For YSc6N7 (C2/m), the biaxial strain in the (010) plane is sought at which the strain normal to the plane comes to 0.484 % (within 0.090 %). The runs use PBE in SIESTA 5.4.2. Runs are possible only at the following settings: -2, -1, +1 and +2 %.

The first run, at +2 %, gives -0.822 %. So far the value is too low, and a crystal that is stretched in a plane usually gets thinner across it. Hence the next run uses +1 %. Result: -0.428 %. Drawing a straight line through the last two results puts the target near -1.3 %. The run at -1 %, the nearest setting, gives 0.469 %. That is within the tolerance. The search stops here, after three runs.